Finding a crystal of the right bulk modulus among crystals that contain oxygen

The question is which of 11 crystals that contain oxygen has a bulk modulus of 169 GPa to within 6 GPa. The bulk modulus is obtained candidate by candidate from rigid-ion Morse calculations in LAMMPS.

From earlier calculations, the volume per atom of each candidate is already known, and the values are listed below.

<table>
<tr><th>candidate</th><th>structure</th><th>volume per atom (Å³)</th></tr>
<tr><td>SiSn3O8</td><td>P2</td><td>10.936</td></tr>
<tr><td>Zr3TiO8</td><td>C222</td><td>13.554</td></tr>
<tr><td>MgZn3Ge4O12</td><td>C2</td><td>12.914</td></tr>
<tr><td>Zr2TiSiO8</td><td>I-4</td><td>10.474</td></tr>
<tr><td>SrCaO2</td><td>Pnma</td><td>15.927</td></tr>
<tr><td>MgGeO3</td><td>Pnma</td><td>9.394</td></tr>
<tr><td>Ba3SrSn2O8</td><td>Amm2</td><td>16.049</td></tr>
<tr><td>Zr2TiSnO8</td><td>Pmma</td><td>12.057</td></tr>
<tr><td>Sc2ZnO4</td><td>R3m</td><td>12.393</td></tr>
<tr><td>Mn2SiO4</td><td>spinel</td><td>10.558</td></tr>
<tr><td>Mg2ZrTiO6</td><td>R3</td><td>11.236</td></tr>
</table>

Among crystals that contain oxygen, a larger volume per atom has mostly gone together with a lower bulk modulus in earlier results. This trend, which we apply only within crystals that contain oxygen, guides our choice.

We start with SrCaO2 and obtain a bulk modulus of 81 GPa. Since the result is below the target, we turn to a crystal with a smaller volume per atom, namely MgZn3Ge4O12 (12.914 Å³). It gives 43 GPa. Contrary to the rule of thumb, MgZn3Ge4O12 takes us further from the target. The volume per atom evidently does not decide everything, and we go on from here. Since the result is below the target, we turn to a crystal with a smaller volume per atom, namely MgGeO3 (9.394 Å³). It gives 219 GPa. Drawing a straight line through the last two results, we expect the target near a volume per atom of 10.394 Å³. The closest remaining candidate is Zr2TiSiO8 (10.474 Å³), which yields 247 GPa. This goes against the rule of thumb, since Zr2TiSiO8 lands further from the target. Other things than the volume per atom matter too, and the search carries on. Since the result is above the target, we turn to a crystal with a larger volume per atom, namely Sc2ZnO4 (12.393 Å³). It gives 167 GPa. We have therefore found the crystal in question and can stop here.